The target is a transverse strain of 0.41 % ± 0.05 % for Bi2Te2Se (R-3m). The strain along [1-100] under uniaxial stress is varied and each setting is evaluated with HSE06+D3 in VASP 6.6.1. Calculations are available only at the following settings: -1.5, -0.75, +0.75 and +1.5 %.

The search starts at −0.75 %, giving 0.18 %.

The result so far is too low. Given that a crystal that is stretched in one direction usually shrinks across it, −1.5 % is chosen next and yields 0.43 %.

With this result inside the tolerance, the search concludes after two runs.

The interpolated setting for exactly 0.41 % is about −1.440 %.